This search targets a mean nearest-neighbour distance of 2.1047 Å (within 0.0010 Å) for TiN (rock salt), varying the pressure. All runs use PET-OMat-S in UPET 0.3.1. Runs can be performed at 0, 3, 6, 9 and 12 GPa, but not at any intermediate setting.

Starting at 0 GPa, we obtain 2.1271 Å. So far the value is too high. We know that pressure usually brings the atoms closer together, so the search continues with 6 GPa and obtains 2.1120 Å. A linear estimate from the last two results points to about 8.9 GPa, so we run at 9 GPa and obtain 2.1048 Å. With 2.1048 Å at 9 GPa, the target of 2.1047 Å is reached. In all, three runs were needed.